Among 12 crystals that contain selenium, we seek a minimum direct gap of 3.517 eV, allowing a deviation of 0.100 eV. Calculations with r2SCAN in GPAW 26.7.0 proceed one candidate at a time. Before these calculations, we relax the crystal structures with PBEsol.

We know the mean atomic mass of all candidates in advance, as the table below shows.

| candidate | structure | mean atomic mass (u) |
|---|---|---|
| MgSe | rock salt | 52 |
| Pb6SeS5 | P-3m1 | 124 |
| MgCdSeS | Pmm2 | 62 |
| BeCd3Se2S2 | P3m1 | 71 |
| RbLiSe | P4/nmm | 57 |
| Sn6SeS5 | Amm2 | 79 |
| MgSnSe2 | R-3m | 75 |
| CdSe | NiAs type | 96 |
| Zn2CdHgSe4 | P3m1 | 95 |
| In2Cu2SeS3 | C2 | 66 |
| NaY3TeSeS3 | P-6 | 66 |
| Pb3SeS2 | P-3m1 | 127 |

The choice of the next candidate follows a trend seen in earlier results for crystals that contain selenium: a higher mean atomic mass mostly comes with a smaller minimum direct gap.

For In2Cu2SeS3, our first candidate, the calculation yields 0.293 eV. We are below the target and move to MgSe, whose mean atomic mass of 52 u is lower. This gives 3.550 eV. This is the crystal the search looks for, and the search ends after two runs.